At which pressure does the maximum zone-centre phonon frequency without LO shift of MgAuSn (half-Heusler) equal 222.7 cm⁻¹, within 2.0 cm⁻¹? Calculations with PET-MAD-S 1.6 in UPET settle it. Settings are fixed in advance. They are 0, 1.5, 3, 4.5 and 6 GPa, and runs are possible at these only.

First run: at 0 GPa, the value is 212.8 cm⁻¹. The first run used the setting at one end of the range. Its value was too low. Only settings on one side remain. The next run uses 3 GPa. It gives 230.2 cm⁻¹. The last two runs suggest, on a straight line, a setting of about 1.7 GPa. The nearest available one is 1.5 GPa. At 1.5 GPa, the value is 221.7 cm⁻¹. This is within the tolerance. The search ends.

The table lists all runs described above. They appear in the order they were made.

```
pressure (GPa)  max. phonon at Γ, no LO shift (cm⁻¹)
0                                              212.8
3                                              230.2
1.5                                            221.7
```